### Matching a desired net spin moment per atom among films that contain palladium

Which of 8 films that contain palladium has a net spin moment per atom of 2.195 μB, within 0.030 μB? To find out, the net spin moment per atom is calculated with WC in FLEUR, one candidate at a time. These calculations started from structures already relaxed with PBE.

What earlier calculations tell us about the density of states near the Fermi level of the candidates is summarised in this table.

| candidate | crystal structure | film | DOS within 0.2 eV of the Fermi level (states/eV per atom) |
|---|---|---|---|
| Ni2Pd7(110) | – | 12 Å, Ni at the surface | 1.753 |
| Co2Ni2PdPt(001) | – | 13 Å, Pd at the surface | 1.294 |
| Co2Pd7(110) | – | 12 Å, Co at the surface | 1.629 |
| Co2PdPt(110) | Pmmm | 4.4 Å | 1.356 |
| CoPd(11-20) | R-3m | 8.0 Å | 1.263 |
| Fe3Pd(111) | Cu3Au type | 8.6 Å | 1.220 |
| NiPdPt2(110) | Pmmm | 8.9 Å | 1.732 |
| Ni2Pd3Pt5(101) | – | 11 Å, Ni at the surface | 1.961 |

For films that contain palladium, previous calculations show that those with a higher density of states near the Fermi level usually have a smaller net spin moment per atom, and the search makes use of this trend.

The search starts with Ni2Pd7(110), which gives 0.429 μB. The value lies below the target. A lower density of states near the Fermi level is needed, and Fe3Pd(111), with 1.220 states/eV per atom, gives 2.189 μB. That is within the tolerance, so this crystal is the one the search was looking for, found after two runs.